# Finding the pressure that gives GeSn3O4 (Cm) the band gap we want

Our task is to find the pressure at which GeSn3O4 (Cm) has a band gap of 1.169 eV, within 0.008 eV. We shall do this by running LDA calculations in GPAW 26.7.0. Note for beginners: the structures were not relaxed with the same method. That step was done beforehand with rVV10. Each calculation has to use one of the settings listed here: 0, 1, 2 and 3 GPa.

Starting at 0 GPa, we obtain 1.325 eV.

Our first run sat at one end of the range of settings, and the value it gave was too high. The only way forward is towards the other end, so we try 1 GPa next and obtain 1.248 eV.

The last two runs define a straight line, which crosses the target near 2.0 GPa. The closest setting on offer is 2 GPa. It gives 1.186 eV.

We are getting closer, but not yet there. Going further, to 3 GPa, gives 1.166 eV.

This is near enough to 1.169 eV, so we stop after four runs.